A search over pressure for a given lattice parameter c in Mg2ZnO3 (Pmmm)

The aim here is a lattice parameter c of 8.879 Å for Mg2ZnO3 (Pmmm), accurate to 0.005 Å, and the setting to vary is the pressure. All runs use PBEsol in VASP. We should keep in mind that runs can only be made at the following settings: 0, 1.5, 3, 4.5 and 6 GPa.

A first run at 1.5 GPa yields 8.952 Å. The value so far is too high. Since pressure usually shortens the lattice parameters, the next setting should lie on the side this indicates, and so we take 3 GPa, which gives 8.927 Å. A linear estimate from the last two runs puts the target at roughly 5.9 GPa. The nearest setting is 6 GPa, which gives 8.879 Å. This result is within the tolerance, so the search is finished.